The question is at which biaxial strain in the (010) plane the mean nearest-neighbour distance of CuAsS (Pnma) equals 2.2632 Å, to within 0.0008 Å. It is answered by r2SCAN calculations carried out in VASP 6.6.1. Runs are available only at the following settings: -1, -0.5, 0, +0.5 and +1 %.

Run 1, at 0 %: 2.2698 Å. As stretching a crystal usually moves its atoms apart, a value that is too high indicates on which side to continue. The next run uses −1 % and yields 2.2611 Å. A setting between −1 % and 0 % is required, so the next run is at −0.5 %. The value obtained is 2.2651 Å. The search ends without a setting that satisfies the tolerance. Adjacent settings −1 % and −0.5 % bracket the target of 2.2632 Å, but both miss it by more than the tolerance. −0.5 % comes closest, with 2.2651 Å. By linear interpolation, the target would be reached at about −0.74 %.